Target: a minimum direct gap of 1.14 eV, within 0.01 eV, for ZrHfSn2Se8 (C2). Setting varied: biaxial strain in the (010) plane. Method: r2SCAN in VASP 6.6.1. All calculations use structures previously relaxed with PBEsol. Calculations are available only at -3, -2, -1 and 0 %.

A first calculation at 0 % returns 1.17 eV.

An extreme setting was tried first and returned a value above the target. The search continues on the one side left, with −2 %, which gives 1.10 eV.

The linear estimate from the last two runs is about −0.9 %. The closest setting available is −1 %, which gives 1.14 eV.

This is within the tolerance, so the search ends.